To find a maximum zone-centre phonon frequency without LO shift of 211.4 cm⁻¹, within 20.0 cm⁻¹, among 8 crystals that contain lead, we calculate the maximum zone-centre phonon frequency without LO shift of single candidates in turn, with PBE in GPAW 26.7.0. Earlier calculations give the following values of bulk modulus for the candidates.

| candidate | bulk modulus (GPa) |
|---|---|
| CuPbPF (P4/mmm) | 54.76 |
| Pb4Se3S (Pm-3m) | 47.07 |
| ZrPbSeO2 (P4/mmm) | 100.05 |
| Ba2SnPbO6 (Fm-3m) | 116.83 |
| ZrHfPb2O6 (R3m) | 123.54 |
| SnPb2SeS2 (P3m1) | 40.89 |
| Ge2PbTe3 (P-3m1) | 44.67 |
| SnPbO3 (cubic perovskite) | 148.66 |

We let earlier results for crystals that contain lead guide the choice. In those, a higher bulk modulus mostly came with a higher maximum zone-centre phonon frequency without LO shift. Starting with SnPbO3, we obtain 638.1 cm⁻¹. Since we are above the target, we choose a crystal with a lower bulk modulus. ZrPbSeO2, at 100.05 GPa, gives 368.1 cm⁻¹. Too high, then, and so the next candidate should have a lower bulk modulus. We take CuPbPF (54.76 GPa) and find 327.7 cm⁻¹. This is too high, so we turn to a crystal with a lower bulk modulus: SnPb2SeS2, whose bulk modulus is 40.89 GPa. It gives 220.3 cm⁻¹. This is the crystal we were looking for, and the search ends here after four runs.